Screening films with (10-10) faces that contain germanium by surface energy

The question for this part of the work was which of 10 films with (10-10) faces that contain germanium reaches a surface energy of 1.022 J/m², within 0.050 J/m². We answered it with PBEsol calculations in GPAW, one candidate after another.

The table below lists the mean nearest-neighbour distance of the candidates, taken from calculations carried out earlier.

\begin{tabular}{lrrr}
\hline
candidate & crystal structure & film & mean nearest-neighbour distance (Å) \\
\hline
ScAuGe(10-10) & P6\_3mc & 7.5 Å & 2.66 \\
WMoGe2(10-10) & P-3m1 & 10.9 Å & 2.51 \\
GeTe(10-10) & NiAs type & 11.0 Å & 2.87 \\
LiTlGe(10-10) & P6\_3mc & 15.6 Å & 2.74 \\
ScAgGe(10-10) & P-62m & 19.7 Å & 2.67 \\
CaGe2(10-10) & P6\_3mc & 10.4 Å & 2.64 \\
GeSn(10-10) & NiAs type & 10.0 Å & 2.79 \\
SiGe5C6(10-10) & P31m & 9.5 Å & 1.72 \\
Si2GeC(10-10) & P6\_3mc & 5.9 Å & 2.02 \\
FeGe(10-10) & P6/mmm & 11.3 Å & 2.41 \\
\hline
\end{tabular}

Since earlier work on films with (10-10) faces that contain germanium found that a larger mean nearest-neighbour distance usually accompanies a lower surface energy, the candidates were chosen with this in mind. We began with LiTlGe(10-10) and obtained a surface energy of 0.507 J/m². The result was too low. We therefore chose a candidate with a smaller mean nearest-neighbour distance, FeGe(10-10) with 2.41 Å, and obtained 1.663 J/m². Following a straight line through the previous two results, we looked for a mean nearest-neighbour distance near 2.59 Å. The best match left was CaGe2(10-10), with 2.64 Å, and it gave 0.994 J/m². The search therefore stopped with this crystal as the one being looked for.